# Finding a target formation energy within crystals of space group R3m

Among 11 crystals of space group R3m, we look for a formation energy of -0.8232 eV/atom, allowing a tolerance of 0.0600 eV/atom. The formation energy is computed with HSE06 in VASP, one candidate at a time.

The table below lists the known mean atomic mass of every candidate.

| candidate | mean atomic mass (u) |
|---|---|
| Mg2Zn3Se4S | 59 |
| Zn4CdTeSe4 | 82 |
| Al2Ga3SbP4 | 51 |
| AlGa3Sb3P | 79 |
| SnSiO3 | 39 |
| AlCdSbSe | 85 |
| SnSiO4 | 35 |
| Zn2Cd2SeS3 | 66 |
| Ga4CdSb4Se | 96 |
| GaCdSbSe | 96 |
| Mg2Zn2SeS3 | 44 |

For crystals of space group R3m, earlier results indicate that the formation energy is mostly higher when the mean atomic mass is higher. The search makes use of this.

For Ga4CdSb4Se, the first candidate, the formation energy comes out as -0.3429 eV/atom.

The value exceeds the target, so we turn to a lower mean atomic mass and calculate AlGa3Sb3P (79 u), which yields -0.2799 eV/atom.

Against the expected trend, AlGa3Sb3P moves the result away from the target, which shows that the mean atomic mass is not all that counts. We continue the search. With the result above the target, we continue with Zn2Cd2SeS3, whose mean atomic mass is lower at 66 u. It gives -0.8034 eV/atom.

This value agrees with the target of -0.8232 eV/atom within the tolerance, so this crystal is the one looked for.